For BN (P-6m2), the share of B replaced by Al is varied until the density comes to 2.52 g/cm³, within 0.02 g/cm³. The calculations use r2SCAN+rVV10 in VASP 6.6.1. Calculations are limited to 0, 33.3, 50, 83.3 and 100 %.

At 100 %, the result is 2.89 g/cm³. Too high at the extreme setting, so the next run moves inward. At 50 % the result is 2.58 g/cm³.

The last two results, joined by a straight line, reach the target at about 40 %. At 33.3 %, the nearest available setting, the result is 2.53 g/cm³. This is within the tolerance, and the search ends after three runs.